## Searching crystals of space group P-3m1 that contain sulfur for a given density

Among 12 crystals of space group P-3m1 that contain sulfur I want to find one with a density of 3.163 g/cm³, within 0.100 g/cm³. The density is computed with PET-OMat-S in UPET 0.3.1 for one candidate after another. I already know the mean atomic mass of all candidates. Here it is:

| candidate | mean atomic mass (u) |
|---|---|
| Ba2TiVS6 | 57 |
| Zr4BS2N | 57 |
| Ce2SO2 | 69 |
| La2S3 | 75 |
| MnZnS2 | 46 |
| HgSnPb4S6 | 112 |
| MgCd2Se2S | 73 |
| Ca3SeS2 | 44 |
| ScNb2AsS4 | 54 |
| Nb2GaAsS4 | 57 |
| Y2PTe2S | 83 |
| LiCrS2 | 31 |

For crystals of space group P-3m1 that contain sulfur, I know from earlier results that the density mostly rises with the mean atomic mass. Where I need a higher density, I pick a candidate whose mean atomic mass is higher.

The first candidate is MnZnS2. It gives 4.458 g/cm³. That is too high, so I turn to a crystal with a lower mean atomic mass: LiCrS2, at 31 u. It gives 3.223 g/cm³. This is near enough to 3.163 g/cm³, and I take this crystal as the one sought.